The question addressed is which of 11 crystals that contain indium has a transverse speed of sound of 2.516 km/s, within 0.070 km/s. The transverse speed of sound is calculated one candidate at a time with r2SCAN+D4 in the unnamed plane-wave code. Below, the candidates are listed together with their volume per atom, known from earlier calculations.

```
candidate       structure  volume per atom (Å³)
Na2In3AgS6           C2/m                20.291
Zn2AlGa2InO8         C2/m                10.591
Al2GaInO6              R3                 9.686
Ga3InAs4            P-43m                23.842
InCuO2           P6_3/mmc                13.557
In3AsP2             I-4m2                26.377
InAs          zinc blende                28.190
GaIn3BiAs3           Amm2                29.072
Al2GaInS6              R3                18.422
GaIn3As4            P-43m                26.677
AlIn3BiAs3           Amm2                28.967
```

In choosing candidates, use is made of earlier results for crystals that contain indium, in which a lower transverse speed of sound was mostly found where the volume per atom was larger.

A first calculation was made for AlIn3BiAs3, giving 2.104 km/s. Since the result was too low, Ga3InAs4 was chosen next for its smaller volume per atom of 23.842 Å³. A value of 2.767 km/s was obtained. Drawing a straight line through the last two results gives a volume per atom of about 25.782 Å³ for the target. Among those left, In3AsP2 (26.377 Å³) is nearest, and it yielded 2.536 km/s. This crystal is therefore taken to be the one sought, and the search is concluded after three runs.